The aim is to find the share of Si replaced by Ge that gives Si (diamond) a Young's modulus of 136 GPa, to within 2 GPa. We run calculations with PBEsol in GPAW to find it. The runs are limited to 0, 25, 50, 75 and 100 %.

The first result, at 75 %, is 128 GPa.

This is below the target. We cannot yet tell which way to move. A second run at 25 % gives 143 GPa.

A straight line through the last two runs reaches the target at about 48 %. The nearest setting we can use is 50 %. It gives 137 GPa.

This result is within the tolerance. The search took three runs in total.